I search for the biaxial strain in the (001) plane that gives LiGeBO4 (I-4) a minimum direct gap of 5.95 eV, within 0.01 eV. The runs use r2SCAN+D3(BJ) in the unnamed code. I can run the calculations at -2.4, -1.2, 0, +1.2 and +2.4 % and at no other settings.

Starting at 0 %, I get a value of 5.88 eV. The value is too low. With only one run I cannot tell the direction, so I try +2.4 % next and get 5.73 eV.

From the last two runs, a linear estimate gives about -1.1 %. The nearest available setting is -1.2 %, and there I get 5.95 eV. That result is close enough to 5.95 eV, and the search ends after three runs.

You can find every run from above in this table, kept in the order in which I made them.

```
strain (%)  minimum direct gap (eV)
0                              5.88
2.4                            5.73
-1.2                           5.95
```